One candidate at a time, PBE calculations in FLEUR give the effective hole mass of 12 crystals that contain germanium, with the aim of reaching 0.40 mₑ within 0.04 mₑ. Before these calculations, the structures were relaxed with rev-vdW-DF2.

The table below collects the band gap of the candidates, as found in earlier calculations.

```
candidate,band gap (eV)
Ge4TeSeS2 (Pm),0.69
Sc4GeTe7 (P-3m1),0.38
GeBi3SbS7 (P3m1),0.55
Ge3SnI8 (P-6m2),1.23
Sc2Ge2S5 (P-3m1),0.92
ScGe2SbS5 (P3m1),0.76
ScGe2SbSe5 (P3m1),0.59
Ge2As2Te5 (P-3m1),0.29
Sc2Ge2Se5 (P-3m1),0.77
GeSnO2 (P4mm),0.69
GeBi3SbTe7 (P3m1),0.34
GePbO2 (P4mm),1.01
```

For crystals that contain germanium, earlier results indicate that the band gap and the effective hole mass tend to rise together: a larger band gap mostly means a larger effective hole mass. The choice of candidates follows this.

Starting with Sc2Ge2S5, the calculation gives 0.53 mₑ.

The result is too high. Turning to a smaller band gap, the next candidate is Sc2Ge2Se5 (0.77 eV), which gives 0.64 mₑ.

The result for Sc2Ge2Se5 moved away from the target, against the rule of thumb, so the band gap is not all that counts. The search continues. With the value too high, a candidate with a smaller band gap follows. GeBi3SbS7, whose band gap is 0.55 eV, gives 0.43 mₑ.

The search ends here, as this crystal is the one that was looked for.